### The elastic constant C33 across crystals of space group P31m and how to locate a target value

Which of these 10 crystals of space group P31m has an elastic constant C33 of 125.2 GPa, within 10.0 GPa? We calculate the elastic constant C33 with SevenNet-0 in SevenNet, one candidate at a time. Earlier calculations provide the mean nearest-neighbour distance for all candidates, listed here.

| candidate | mean nearest-neighbour distance (Å) |
|---|---|
| Hg6Te3SeS2 | 2.684 |
| Ga6AsN5 | 2.021 |
| Ta4CN | 2.174 |
| Na2SeO | 2.161 |
| Al3GaIn2P5N | 2.245 |
| Al3GaIn2P6 | 2.409 |
| HfWN | 2.158 |
| Al5GaAs2N4 | 1.995 |
| GaIn5As2N4 | 2.219 |
| PtPb2 | 2.864 |

The search is guided by a trend seen in earlier results for crystals of space group P31m, where a larger mean nearest-neighbour distance mostly goes with a lower elastic constant C33.

Our first calculation is for GaIn5As2N4, with a result of 135.7 GPa. To bring the result down, we pick a crystal with a larger mean nearest-neighbour distance, namely Al3GaIn2P5N at 2.245 Å. The calculation gives 131.9 GPa. Al3GaIn2P5N meets the target with 131.9 GPa, after two runs.